Calculations with PBEsol in VASP 6.6.1 seek the biaxial strain in the (0001) plane at which the density of Pb5Se2S3 (R-3m) equals 7.73 g/cm³, within 0.01 g/cm³. The possible settings are 0, +1.5, +3 and +4.5 %. Values between them were not calculated.

A first calculation at 0 % yields 8.01 g/cm³.

The last result was too high. In general, stretching a crystal usually lowers its density. This led to +1.5 % as the next setting, with a result of 7.90 g/cm³.

The last two runs define a straight line. It meets the target at about +3.8 %. The next run is at +4.5 %, the nearest setting. The result is 7.74 g/cm³.

This is close enough to the target. The search took three runs in all.